# Determination of the share of Te replaced by S at which PdTe2 (Pa-3) attains a specified mean nearest-neighbour distance

For PdTe2 (Pa-3), the share of Te replaced by S is to be found at which the mean nearest-neighbour distance equals 2.222 Å within 0.020 Å. Runs are made with PET-OMat-S in UPET 0.3.1. The available settings are restricted to 0, 12.5, 62.5, 87.5 and 100 %.

Starting at 0 %, the calculation yields 2.768 Å. At the outermost setting used in the first run, the value came out too high, which leaves only the settings on one side. Of these, 62.5 % is taken next and gives 2.481 Å. The last step went in the right direction but not far enough, so 100 % is tried next. It gives 2.210 Å. Agreement with the target within the tolerance is reached, and the search is closed, three runs having been made. Interpolation between the calculated points places exactly 2.222 Å at roughly 98.3 %.

A complete record of the runs, arranged in the order of execution, is given in the table below.

| share replaced (%) | mean nearest-neighbour distance (Å) |
|---|---|
| 0 | 2.768 |
| 62.5 | 2.481 |
| 100 | 2.210 |